Goal: find the share of Rb replaced by Cs at which the longitudinal speed of sound of Rb3TaO8 (I-42m) reaches 3.47 km/s, within 0.02 km/s. We run LDA calculations in the unnamed plane-wave code. We can run the calculations only at 0, 33.3, 66.7 and 100 %.

At 100 % the calculation returns 3.22 km/s.

At the extreme setting tried first, the value is too low, so only one direction is open. The next run takes 66.7 % and returns 3.23 km/s.

The value moves toward the target but does not reach it, so we go further to 33.3 %: 3.48 km/s.

This meets the target of 3.47 km/s, so no further runs are needed.